## Finding the strain along [010] under uniaxial stress that gives TaNbO5 (P2_1/m) a set mean nearest-neighbour distance

At which strain along [010] under uniaxial stress does TaNbO5 (P2_1/m) reach a mean nearest-neighbour distance of 1.879 Å, within 0.001 Å? PBEsol calculations in VASP 6.6.1 answer this. The search is restricted to the settings -3.6, -2.4, -1.2 and 0 %.

The run at 0 % comes out at 1.888 Å.
The current value is too high. As stretching a crystal usually moves its atoms apart, -2.4 % is the setting to try next. It gives 1.879 Å.
This lies within the tolerance. Done after two runs.